# Locating the biaxial strain in the (001) plane at which WMoS4 (Pm) reached the desired in-plane stress

The search concerned WMoS4 (Pm): at which biaxial strain in the (001) plane would its in-plane stress be 3.08 GPa, within 0.30 GPa? It was carried out with PET-OMAD-S+D3(BJ) in UPET 0.3.1. Only the settings -1, -0.5, +0.5 and +1 % were open to calculation.

The value obtained in the first run, at -1 %, was -3.27 GPa. Because more stretching needs more tensile stress, and the value up to this point was too low, +0.5 % was taken as the next setting. It yielded 1.54 GPa. A linear estimate from the last two runs placed the target near +0.98 %. The run was made at the nearest available setting, +1 %, and gave 3.02 GPa. The result was therefore close enough to the target of 3.08 GPa, and no further runs were made.